Picking one of the crystals that contain sulfur by its band gap

We search 12 crystals that contain sulfur for a band gap of 4.961 eV. The tolerance is 0.100 eV. Candidates are calculated one at a time with PBE+D3(BJ) in ABINIT.

The mean nearest-neighbour distance of every candidate is known from earlier calculations. Here they are.

| candidate | mean nearest-neighbour distance (Å) |
|---|---|
| SiS2 (I-42d) | 2.1426 |
| AlInS3 (Cm) | 2.3968 |
| In2SeS (P-3m1) | 2.5976 |
| GaS (rock salt) | 2.6000 |
| SiS2 (CdI2 type) | 2.3038 |
| Al2Ga2Se3S (P3m1) | 2.4245 |
| Al4Te2SeS (Cm) | 2.4602 |
| CaSO4 (F-43m) | 1.6007 |
| CdPbSeS (P-6m2) | 2.6703 |
| Hg3TeS2 (C2) | 2.4665 |
| GaS (NiAs type) | 2.6206 |
| InS (C2/m) | 2.5525 |

The trend holds within crystals that contain sulfur. Earlier results link a larger mean nearest-neighbour distance to a smaller band gap in most cases. So the mean nearest-neighbour distance guides the choice. We calculate GaS (NiAs type) first. Its band gap is 0.000 eV. Below the target, so we move to a smaller mean nearest-neighbour distance. CaSO4 (1.6007 Å) yields 5.027 eV. This is the crystal we were looking for. Its result matches the target, 4.961 eV.